**Search among crystals of space group I-4m2 for a given mean nearest-neighbour distance**

Search among 16 crystals of space group I-4m2 for a mean nearest-neighbour distance of 1.98 Å, tolerance 0.03 Å. Each candidate run separately with r2SCAN in VASP 6.6.1.

Mean atomic mass for all candidates, known beforehand:

```json
[
  {"candidate": "AlSb2As3", "mean atomic mass (u)": 82.54},
  {"candidate": "GaSb", "mean atomic mass (u)": 95.74},
  {"candidate": "Al2InSbAs2", "mean atomic mass (u)": 73.40},
  {"candidate": "Mg3Be2Se4S", "mean atomic mass (u)": 43.89},
  {"candidate": "Mg5Se2S3", "mean atomic mass (u)": 37.56},
  {"candidate": "TaSi2C3", "mean atomic mass (u)": 45.53},
  {"candidate": "Al2InAs2P", "mean atomic mass (u)": 58.27},
  {"candidate": "NbCrO4", "mean atomic mass (u)": 34.82},
  {"candidate": "Mg3Hg2Se5", "mean atomic mass (u)": 86.90},
  {"candidate": "HfTiS4", "mean atomic mass (u)": 59.10},
  {"candidate": "NbSi2BiO8", "mean atomic mass (u)": 40.50},
  {"candidate": "Si4Sn", "mean atomic mass (u)": 46.21},
  {"candidate": "Al5As3P2", "mean atomic mass (u)": 42.16},
  {"candidate": "Mg3Hg2Te5", "mean atomic mass (u)": 111.21},
  {"candidate": "Mg3Hg2S5", "mean atomic mass (u)": 63.44},
  {"candidate": "SnAsO4", "mean atomic mass (u)": 42.94}
]
```

We pick using a trend seen before in crystals of space group I-4m2. Those with a higher mean atomic mass mostly have a larger mean nearest-neighbour distance. The trend is not assumed beyond crystals of space group I-4m2. Si4Sn first. Result: 2.42 Å. Over target, so lower mean atomic mass next. Candidate Mg5Se2S3, mean atomic mass 37.56 u. Result: 2.49 Å. Mg5Se2S3 breaks the trend. Cannot rely on mean atomic mass alone. Search goes on. Over target, so lower mean atomic mass next. Candidate NbCrO4, mean atomic mass 34.82 u. Result: 1.98 Å. This is the one. We stop here.